Sought is the biaxial strain in the (0001) plane at which Ni5AuSn6 (R-3) has a maximum zone-centre phonon frequency without LO shift of 239 cm⁻¹, within 1 cm⁻¹. Calculations with SevenNet-l3i5 in SevenNet are used. Only -2.25, -1.5, -0.75 and 0 % are supported as settings for new runs.

The calculation at -0.75 % yields 234 cm⁻¹. The value is too low. To find which way to go, a run at -1.5 % is made, giving 230 cm⁻¹. A straight line through the last two runs reaches the target at about +0.19 %. The nearest available setting is 0 %, which gives 238 cm⁻¹. Since the target is reached within the tolerance, the search is complete.